This workflow searches 8 crystals of space group P1 for a Young's modulus of 31.03 GPa, accepting results within 4.00 GPa. Each candidate is calculated in turn with PET-MAD-S 1.6 in UPET.

For reference, the table below lists the volume per atom of every candidate, taken from earlier calculations.

```
candidate      volume per atom (Å³)
Al5SbAs2P2                     23.1
TaNb3As3P                      17.1
CdHg4Te4Se                     34.2
Ga2In2SbAsP2                   25.6
Al2Ga3InAs4P2                  22.8
Zn2Ge2SbAsP2                   22.5
Cu3SbS4                        19.0
Ga2InB3As2P4                   17.2
```

The choice of candidate is guided by earlier results for crystals of space group P1: in these, the volume per atom and Young's modulus mostly move in opposite directions, so a larger volume per atom points to a lower Young's modulus.

The calculation for Ga2InB3As2P4, the first candidate, yields a Young's modulus of 157.03 GPa. As the value exceeds the target, a crystal with a larger volume per atom is chosen next. This is Ga2In2SbAsP2, at 25.6 Å³, and the result is 82.38 GPa. Since the value is too high, CdHg4Te4Se is tried next because of its larger volume per atom of 34.2 Å³. Its result is 33.15 GPa. This is the crystal the search was looking for, so it ends here.